We want the share of Se replaced by Te at which TlBiSe2 (R-3m) has a Poisson's ratio of 0.2593, to within 0.0010, and we find it with PBEsol calculations in VASP. The choice is limited to the settings that can actually be calculated, namely 0, 25, 50, 75 and 100 %.

To begin with, a run at 25 % gives 0.2668. That is too high, and a single run does not show which way to go, so the next run is at 75 %. It gives 0.2590. That is within the tolerance, so the search ends here after two runs.